This report covers a search for the pressure that gives BaCaHf2O6 (P4/mmm) a density of 7.81 g/cm³ within 0.02 g/cm³, based on PET-OMAD-S calculations in UPET 0.3.1. Runs can only be made at the following settings: 0, 3, 6 and 9 GPa.

The initial calculation is made at 3 GPa and returns 7.68 g/cm³. The result so far is too low, and pressure raises the density. On that basis the search continues with 9 GPa, which returns 7.93 g/cm³. The last two runs, joined by a straight line, point to roughly 6.1 GPa. Run at 6 GPa: 7.81 g/cm³. This is within tolerance of the target, and the search ends.